So we have 11 crystals of three elements to pick from. Target mean nearest-neighbour distance: 2.165 Å, tolerance 0.030 Å. Calculations are r2SCAN in VASP, one crystal at a time.

What we know going in is the mean atomic mass of every candidate:

| candidate | structure | mean atomic mass (u) |
|---|---|---|
| Sc3InN4 | Pmm2 | 38 |
| Al3SbAs2 | Cmcm | 59 |
| Al2InN3 | Cmc2_1 | 35 |
| ZrWN2 | R-3m | 76 |
| Mg3Te2Se | Imm2 | 68 |
| BaSnF6 | R-3m | 46 |
| ZnCd2Te3 | I-4m2 | 112 |
| PbZrO3 | Pnma | 69 |
| Sc2BC2 | I4/mmm | 25 |
| Sc4GaN5 | I4/m | 32 |
| Na3GaF6 | Fm-3m | 25 |

Here is a useful trend. Among crystals of three elements, when the mean atomic mass is higher, the mean nearest-neighbour distance is mostly larger too. Earlier results show this. We follow it.

Start with Sc2BC2. It comes out at 1.780 Å.

Too low. So next we want a higher mean atomic mass. That's Al3SbAs2, at 59 u. It gives 2.619 Å.

The straight line through the last two results hits the target near 41 u in mean atomic mass. Of the crystals left, Sc3InN4 is nearest, with 38 u. It comes out at 2.145 Å.

So this is the crystal we were looking for.